This section shows how to search a set of 12 crystals of space group R-3m that contain oxygen for an elastic constant C44 of 23 GPa, within 2 GPa. The elastic constant C44 of each candidate is calculated in turn with SevenNet-l3i5 in SevenNet. For each candidate, the formation energy is known from earlier calculations and is shown below.

```
candidate,formation energy (eV/atom)
TlCu3O2,-0.47
LaTaTe2O2,-1.49
Zr4SiO10,-2.92
LaTaS2O2,-1.86
Mg4Zn3O7,-2.10
InCu3O2,-0.48
LaTaSe2O2,-1.71
Mg2ScGa3O8,-2.40
Al3GaAg4O8,-1.78
AlGa3Ag4O8,-1.41
ScAlSiO,-1.40
Sn2CO,0.27
```

To choose among the candidates, we can draw on earlier results for crystals of space group R-3m that contain oxygen. In these, crystals with a higher formation energy mostly have a lower elastic constant C44.

We begin with Zr4SiO10. Its elastic constant C44 comes out as 143 GPa. This is too high, so we next choose a crystal with a higher formation energy: TlCu3O2, whose formation energy is -0.47 eV/atom. It gives 5 GPa. If we draw a straight line through the last two results, we expect the target near a formation energy of -0.79 eV/atom. The closest remaining crystal is InCu3O2 (-0.48 eV/atom), which yields 10 GPa. We are below the target, so we look for a lower formation energy. The choice falls on ScAlSiO, with -1.40 eV/atom, which gives 62 GPa. At this point the search has no crystal to propose. With 23 GPa as the goal, the results so far and the rule we followed indicate a formation energy between -1.40 eV/atom and -0.48 eV/atom for the wanted crystal. None of the remaining candidates has a value in that range. For reference, the closest result was that of InCu3O2, at 10 GPa.